At which biaxial strain in the (0001) plane does the minimum optical phonon frequency of VN (NiAs type) come to 268.5 cm⁻¹, within 1.0 cm⁻¹? Calculations with PBEsol, run in VASP, are used to answer this. Runs can be performed at the following settings only: -1, -0.5, 0, +0.5 and +1 %.

The search begins at 0 %, which gives 257.4 cm⁻¹. This lies below the target. For a second point, the run at −0.5 % gives 263.1 cm⁻¹. A linear estimate from the last two runs puts the target near −0.97 %. The closest setting available is −1 %, which gives 268.3 cm⁻¹. This result lies within the tolerance, so no further runs are needed. Total: three runs.